# Pressure as a route to a target lattice parameter c in In2SbAs (P3m1)

The aim is to find the pressure at which In2SbAs (P3m1) has a lattice parameter c of 7.20 Å, within 0.01 Å. Each run is a PET-OMAD-S calculation in UPET 0.3.1. The available settings are 0, 1.5, 3 and 4.5 GPa, and no others can be run.

The search starts at 0 GPa. The result is 7.34 Å. So far the result is too high. It is known that pressure usually shortens the lattice parameters. This points to 3 GPa as the next setting, which gives 7.22 Å. The value moved toward the target without reaching it. The next run is further along, at 4.5 GPa, and gives 7.17 Å. Among the available settings, none hits the target. The results for 3 GPa and 4.5 GPa bracket 7.20 Å, and these two settings are neighbours. The better of them is 3 GPa, with 7.22 Å. By linear interpolation, the target would be reached at roughly 3.6 GPa.